### Biaxial strain in the (001) plane as a control on the volume per atom of NiPd2PtGe4 (Pm)

Using PBE in the unnamed code, we look for the biaxial strain in the (001) plane that brings the volume per atom of NiPd2PtGe4 (Pm) to 15.89 Å³, allowing a tolerance of 0.01 Å³. Calculations are available only at the following settings: -0.5, 0, +0.5 and +1 %.

Starting at 0 %, the result is 15.97 Å³. The current value is too high, and the physics offers a clear guide here: stretching a crystal usually gives it more volume. Following this, the search turns to -0.5 %, where the value is 15.90 Å³. This meets the target of 15.89 Å³ within the tolerance, which concludes the search after two runs.